For WSiGe (I4mm), the work function depends on the thickness of a film with (110) faces. Runs with PBE in SIESTA 5.4.2 are used to find where it equals 4.208 eV, within 0.003 eV. Before these calculations, the structures were relaxed with PBEsol. Calculations can be run only at the settings 4.6, 6.9, 9.2 and 11.5 Å.

We begin at 11.5 Å. The result is 4.151 eV.

With the first run at the edge of the range and its value too low, one side of the range is closed. The next run is at 6.9 Å. Its value is 4.207 eV. With this result the target is met within the tolerance. In total the search took two runs.